**How the shear strain ε_xy can be chosen to give MgS (rock salt) a set band gap**

For MgS (rock salt), we look for the shear strain ε_xy that brings the band gap to 2.67 eV, allowing a deviation of 0.01 eV, and we do so by running PBE calculations in the unnamed plane-wave code. The calculations, however, can be carried out only at 0, +0.29, +0.57, +0.86, +1.14, +1.43, +1.71 and +2 %, so any answer has to come from among these settings.

The first run, at 0 %, gives 2.76 eV. The first run was made at one end of the range of settings, and its value came out too high. Only settings on one side of it are left to try, so we turn next to +0.57 %, which gives 2.70 eV. A linear estimate from the last two runs places the target near +0.86 %. The nearest setting we can use is +0.86 %, and there the calculation gives 2.67 eV. Since this is within the tolerance of the target, the search ends at this point.